Choosing the share of Si replaced by Sn for a desired density in Si3Ge3N8 (P-6)

This section determines the share of Si replaced by Sn for which Si3Ge3N8 (P-6) attains a density of 5.121 g/cm³, to within 0.070 g/cm³, using PBE calculations in GPAW 26.7.0. It should be kept in mind that the runs are restricted to the settings 0, 33.3, 66.7 and 100 %.

As a starting point, a run at 0 % yields 4.189 g/cm³. The search began at one of the two extreme settings, and the value obtained there was too low. This leaves only the settings on a single side as options, and 66.7 % was run next. It gave 5.165 g/cm³. This result lies close enough to the target, so no further runs are needed.